I ran SevenNet-l3i5 in SevenNet 0.13.0 to find the strain along [001] under uniaxial stress at which Co3NiSi8 (Pmmm) reaches a volume per atom of 12.908 Å³. The tolerance was 0.005 Å³. The settings available to me are 0, +1, +2 and +3 %, and nothing in between.

The first run, at 0 %, gives 12.877 Å³.

Right now the value is too low. Since stretching a crystal usually gives it more volume, I moved to +2 %. The value there is 12.941 Å³.

The linear estimate from the last two runs is about +1.0 %. I used +1 %, the closest setting, and got 12.906 Å³.

This is close enough to 12.908 Å³. The search ends after three runs.